## Searching crystals of space group R-3 for a given band gap

Take 11 crystals of space group R-3. We're looking for a band gap of 2.694 eV, to within 0.100 eV. We compute one candidate at a time, with AM05 in SIESTA 5.4.2.

First, the formation energy of each candidate. These come from earlier calculations.

| candidate | formation energy (eV/atom) |
|---|---|
| Li2TaSbO6 | -2.110 |
| Li2NbBiSe6 | -0.542 |
| Li2NbBiO6 | -1.815 |
| Sc2GaInO6 | -2.554 |
| Li2NbBiS6 | -0.559 |
| ScInO3 | -2.484 |
| Pd4PtRuBi6 | -0.131 |
| ZnSnO3 | -1.479 |
| LiBiF6 | -2.196 |
| Na2LiOs2O6 | -1.335 |
| In2CdSiO6 | -1.694 |

Earlier results for crystals of space group R-3 show a pattern. Those with a higher formation energy mostly have a smaller band gap. We use that to pick the next candidate.

1. We start with Sc2GaInO6. Its band gap comes out at 3.237 eV.
2. Too high. So next we want a higher formation energy. That's Li2TaSbO6, at -2.110 eV/atom. It gives 2.672 eV.

This crystal fits. The search ends here.